Biaxial strain in the (001) plane as a handle on the strain normal to the plane of CaTiO3 (I4/mcm)

For CaTiO3 (I4/mcm), the task is to tune the biaxial strain in the (001) plane until the strain normal to the plane is -1.2 % to within 0.1 %. The calculations were done with PBE in Quantum ESPRESSO 7.5. We can only run at -2, -1, +1 and +2 %, which means the closest match among those is the best we can report.

Starting at +1 %, the result is -0.6 %. The current value is too high, and a crystal that is stretched in a plane usually gets thinner across it. That makes +2 % the sensible next step. It gave -1.2 %. Good enough, as it's inside the tolerance, and the search ends there.